The aim here is a lattice parameter c of 4.532 Å for BN (wurtzite), to within 0.050 Å, by adjusting the share of N replaced by P. Each trial is a calculation with LDA in the unnamed plane-wave code. Only the following settings can be computed: 0, 25, 50, 75 and 100 %.

At 50 %, the starting point, the result is 4.727 Å. That is too high, and a single run does not show which way to move, so a second run is made at 25 %. It gives 4.497 Å. The target of 4.532 Å has now been reached closely enough, and the search finishes after two runs. The runs also allow an interpolated estimate: exactly 4.532 Å at about 28.8 %.